## Matching a required effective hole mass across crystals of space group Cmcm

We sought to identify which of 8 crystals of space group Cmcm has an effective hole mass of 0.465 mₑ, to within 0.060 mₑ, by calculating the effective hole mass of one candidate at a time with PBEsol in VASP. Prior calculations have established the band gap of all the candidates, and we summarise them as follows.

```
candidate  band gap (eV)
Li4SnO4              2.7
Li4SiO4              5.3
Li4PbO4              1.5
Li4GeO4              4.2
NaAgS                1.7
CsAgO                1.4
Sc2InN3              1.3
CsInCl2              1.4
```

The selection relied on a trend seen in earlier results for crystals of space group Cmcm, in which a larger band gap usually accompanies a larger effective hole mass. The initial candidate was Li4SnO4, whose effective hole mass came out at 1.457 mₑ. With the result above the target, the search moved to CsAgO, whose band gap is smaller at 1.4 eV, and obtained 0.649 mₑ. To lower the value, a candidate with a smaller band gap was selected. Sc2InN3, with 1.3 eV, gave 0.432 mₑ. This crystal thus satisfies the target of 0.465 mₑ and concludes the search.